Matching a wanted maximum atomic spin moment across crystals of two elements

Among 9 crystals of two elements, the aim is to find a crystal with a maximum atomic spin moment of 2.17 μB, within 0.10 μB. Each candidate is calculated in turn, using WC in FLEUR MaX-R8.1. These calculations start from structures relaxed in a preceding step with PBEsol.

Earlier calculations already provide the density of states near the Fermi level for every candidate, and these values are collected in the following table.

```
candidate    structure  DOS within 0.2 eV of the Fermi level (states/eV per atom)
CoPd3           P4/mmm                                                      1.560
Fe2Pd         P6_3/mmc                                                      1.157
FeCo3             R-3m                                                      1.140
Co2Mo      cubic Laves                                                      1.708
FeNi            P4/nmm                                                      0.956
FeNi2           I4/mmm                                                      0.823
Ni5Cu3            R-3m                                                      1.197
MnPt3       Cu3Au type                                                      0.809
Ag6Mo            Fm-3m                                                      0.512
```

For crystals of two elements, a higher density of states near the Fermi level has mostly been found together with a smaller maximum atomic spin moment in earlier results. The search uses this to decide which candidate to calculate next.

1. For Co2Mo, the first crystal calculated, the maximum atomic spin moment is 0.47 μB.
2. This is too low, so the next candidate should have a lower density of states near the Fermi level. The choice is FeCo3, whose density of states near the Fermi level is 1.140 states/eV per atom, and it gives 2.21 μB.

Since the result lies within the tolerance around the target of 2.17 μB, this crystal is the one sought, and the search is complete.